The biaxial strain in the (110) plane is sought at which TiH2 (I4/mmm) has an in-plane stress of -0.577 GPa, within 0.030 GPa, using calculations with revPBE in SIESTA. Calculations are available only at -1, -0.5, +0.5 and +1 %.

At -0.5 %, the first run yields -0.158 GPa. It is known that more stretching needs more tensile stress. As the current value is too high, the next run uses -1 % and gives -0.567 GPa. With this value inside the tolerance, no further runs are needed.